We look for a crystal with a minimum direct gap of 3.219 eV, allowing 0.100 eV, among 11 films with (010) faces. One candidate at a time is calculated with r2SCAN+rVV10 in the unnamed code.

Previous calculations provide the mean nearest-neighbour distance of each candidate. They are listed in the table below.

```
candidate,crystal structure,film,mean nearest-neighbour distance (Å)
HfSnO4(010),Cmmm,6.9 Å,1.990
InAgS2(010),Pna2_1,8.2 Å,2.443
PdS2(010),Pbca,5.6 Å,2.152
MgZnO2(010),Pmc2_1,16.8 Å,1.937
TaInO4(010),P2/c,11.6 Å,1.946
AlGaIn3P5(010),Cm,8.1 Å,2.400
TaGaO4(010),P2/c,11.2 Å,1.893
SiGeN2O(010),Cm,7.5 Å,1.681
YSc2In2N5(010),Imm2,9.2 Å,2.261
HgP4(010),P2_1/c,13.0 Å,2.257
RuTeSe(010),Pmn2_1,18.5 Å,2.492
```

Earlier data on films with (010) faces show a tendency that helps here. Those with a larger mean nearest-neighbour distance mostly have a smaller minimum direct gap, and the next candidate is chosen accordingly. For HfSnO4(010), the first candidate, the calculated minimum direct gap is 3.376 eV. That is too high, so the next candidate has a larger mean nearest-neighbour distance: HgP4(010), with 2.257 Å. It gives 0.669 eV. Because this is too low, we try PdS2(010), which has a smaller mean nearest-neighbour distance (2.152 Å), and obtain 0.870 eV. After three runs, the search ends without a match. The results so far and the rule that guided the search place the wanted crystal at a mean nearest-neighbour distance between 1.990 Å and 2.152 Å, yet none of the untried candidates falls in that range. The closest result was that of HfSnO4(010), at 3.376 eV.